To find the share of Se replaced by Te that brings the lattice parameter a of InCuSeS (P1) to 6.8827 Å (within 0.0100 Å), a series of PBEsol calculations was run in VASP. Only the following settings can be checked: 0, 25, 50, 75 and 100 %.

First, at 100 %: 7.1272 Å. Run one was made at the end of the range and returned too high a value. That leaves settings on one side only. 75 % comes next and gives 7.0623 Å. From the last two points, a linear estimate places the target at about 6 %. The run at 0 %, the closest setting, returns 6.8857 Å. This lies within tolerance of the target of 6.8827 Å, and the search ends after three runs.